**Determination of the pressure at which H2C5S2N2 (P2_1/c) attains a target volume per atom**

The pressure at which the volume per atom of H2C5S2N2 (P2_1/c) reaches 13.6 Å³, within 0.2 Å³, was sought by calculations at the HSE06+D3 level with VASP. The accessible settings are restricted to 0, 2, 4 and 6 GPa, and no runs are possible at any other value.

The first run, at 6 GPa, gave 10.5 Å³. A value that is too low has been obtained up to this point. Since pressure lowers the volume per atom, the setting 2 GPa is selected next, and the result is 11.8 Å³.

As the last step fell short in the correct direction, the next run was performed at 0 GPa. It gave 13.5 Å³. This lies within the tolerance, and the search is ended.

The complete sequence of runs is given in the following table.

| pressure (GPa) | volume per atom (Å³) |
|---|---|
| 6 | 10.5 |
| 2 | 11.8 |
| 0 | 13.5 |